Selecting from crystals of four elements by band gap

This workflow searches 14 crystals of four elements for one whose band gap equals 3.6 eV to within 0.1 eV, calculating candidates one after another with LAK in VASP. Structural relaxation was carried out earlier with PBE, and the relaxed structures served as input for these calculations.

The table below gives the mean atomic mass of each candidate, which is available before the search begins.

```
candidate,structure,mean atomic mass (u)
Na2TaNbS6,R3,51.22
TaNbGa2N4,P-6m2,58.67
SrZr3Pb2O9,P4/mmm,61.31
Sr2VPtO6,P4/mmm,51.73
YAlInN3,Imm2,45.45
Y2Sc2GaN5,R3m,40.75
Ti2Ge3SnO9,P4/mmm,38.42
Al2Ga3InN6,Cm,38.50
ScAlGa2O6,Cm,30.74
MnFeNiPt,Pmmm,91.14
La2AgAu4Pb,R-3m,172.60
GaAg3Au3Sb,R3m,138.25
Mg3Zn2CdO6,Cm,34.34
Y2Sc2InN5,R3m,45.26
```

In earlier results for crystals of four elements, crystals whose mean atomic mass is higher mostly have a band gap that is smaller, which serves as a guide for the selection.

The first calculation, for Ti2Ge3SnO9, yields 1.8 eV. The result falls short of the target, so the search moves to ScAlGa2O6, whose mean atomic mass of 30.74 u is lower. It gives 3.6 eV. The result matches the target of 3.6 eV within the tolerance, so the search stops with this crystal.